To locate the shear strain between [001] and [010] that brings the mean nearest-neighbour distance of W2Mo2Se3S5 (Cm) to 2.4423 Å (tolerance 0.0008 Å), we carried out a series of GFN1-xTB calculations with tblite. Calculations are available only at the following settings: 0, +2.25, +4.5 and +6.75 %.

The first setting, 0 %, gives a value of 2.4480 Å. The first run used the extreme setting and returned a value that was too high. This left settings on a single side of it, of which +2.25 % was tried next. The result was 2.4441 Å. The previous change moved the value toward the target without reaching it. Proceeding further, to +4.5 %, yields 2.4401 Å. Neither +2.25 % nor +4.5 %, although adjacent and bracketing the target of 2.4423 Å, yields a result within the tolerance. The closest is obtained with +2.25 %, at 2.4441 Å. A linear estimate between the two results gives about +3.3 % for the point at which the target would be met.